The task is to find the share of S replaced by Te at which Co3Ni3Sn4S4 (Cm) has a formation energy of −0.340 eV/atom, to within 0.010 eV/atom. The calculations use PBEsol in the unnamed plane-wave code. Only the following settings are available for runs: 0, 25, 50 and 75 %.

A first calculation at 0 % yields −0.446 eV/atom. An initial calculation at the limit of the range gave a value below the target. Only settings in one direction are therefore left, and 50 % follows with −0.258 eV/atom. Drawing a straight line through the last two results, we expect the target near 28 %. We run at 25 %, the closest setting available, and obtain −0.339 eV/atom. That is within the tolerance, and the search is complete.